Targeting a prescribed lattice parameter a of YNbO4 (P-4m2) via the pressure

We determine the pressure at which the lattice parameter a of YNbO4 (P-4m2) reaches 3.540 Å within 0.004 Å, using SevenNet-l3i5 calculations in SevenNet 0.13.0. Calculations are available only at the following settings: 0, 3, 6 and 12 GPa.

Starting at 0 GPa, the calculation returns 3.610 Å. The result so far is too high. Given that pressure usually shortens the lattice parameters, 3 GPa is chosen next and yields 3.591 Å. From a straight line through the last two runs, the target lies at about 11.1 GPa. The run at 12 GPa, the closest available setting, gives 3.538 Å. As this is within tolerance of the target value, no further runs are needed.